## Screening crystals of space group Immm that contain nitrogen for a target band gap

Among 9 crystals of space group Immm that contain nitrogen, I'm looking for one whose band gap comes to 1.11 eV, within 0.04 eV. Method: PBEsol in Quantum ESPRESSO 7.5, one candidate per run. The crystal structures were relaxed with PBE beforehand. The mean atomic mass is already known for each candidate:

| candidate | mean atomic mass (u) |
|---|---|
| TaNb2N3 | 68.13 |
| YIn2N3 | 60.09 |
| Sc2InN3 | 41.13 |
| Sc2BiN3 | 56.82 |
| ZrNb2N3 | 53.18 |
| YGa2N3 | 45.06 |
| Nb2MoN3 | 53.96 |
| YAl2N3 | 30.82 |
| Zr2InN3 | 56.55 |

Earlier results for crystals of space group Immm that contain nitrogen show that those with a higher mean atomic mass mostly have a smaller band gap. That guides which candidate to try.

1. Starting with TaNb2N3, the calculated band gap is 0.00 eV.
2. That's too low, so next is a crystal with a lower mean atomic mass: YGa2N3, at 45.06 u. It gives 0.75 eV.
3. The last two results, joined by a straight line, point to a mean atomic mass of about 33.99 u. Among the candidates left, YAl2N3 is nearest, with 30.82 u, and gives 1.29 eV.
4. That's too high, so next is a crystal with a higher mean atomic mass: Sc2InN3, at 41.13 u. It gives 1.09 eV.

That is the one. Finished after four runs.